At which biaxial strain in the (0001) plane does the minimum direct gap of MgHgSe2 (R3m) reach 1.003 eV, within 0.005 eV? We answer this with HSE06@PBE calculations in GPAW. Before these calculations, we relax all crystal structures with PBE. For this question, the workflow performs runs at -1.6, -0.8, 0, +0.8 and +1.6 % and at no intermediate setting.

The first run, at 0 %, gives 0.959 eV. This is too low, and one run does not show which way to move, so the second run goes to +0.8 %. It gives 0.929 eV. A straight line through the last two runs reaches the target at about -1.17 %. The nearest available setting is -0.8 %, which gives 0.983 eV. From a linear estimate on the last two points, the target lies at about -1.39 %. The run at the nearest setting, -1.6 %, gives 1.000 eV. With the result inside the tolerance around the target of 1.003 eV, the search finishes after four runs.